Runs with PBEsol in GPAW with local orbitals determine at which thickness of a film with (10-10) faces the electron affinity of CdSe (wurtzite) comes to 4.55 eV, within 0.05 eV. The available settings are limited to 3.7, 7.4, 11.2 and 14.9 Å.

First run at 7.4 Å: 4.37 eV. Too low. With one run the direction is unknown, so a second run is made at 11.2 Å: 4.57 eV. This is within the tolerance. The search is complete after two runs.